Finding the biaxial strain in the (001) plane that gives Sc3AlInN5 (Imm2) a set mean nearest-neighbour distance

Task: find the biaxial strain in the (001) plane at which the mean nearest-neighbour distance of Sc3AlInN5 (Imm2) reaches 2.186 Å within 0.001 Å, using PET-OMat-S calculations in UPET 0.3.1. Runs are possible only at -1.5, -0.75, 0, +0.75 and +1.5 %.

First, at 0 %, the result is 2.180 Å.

Because stretching a crystal usually moves its atoms apart, a value that is too low calls for +0.75 %. Result: 2.186 Å. The target of 2.186 Å is met within the tolerance, and the search stops here.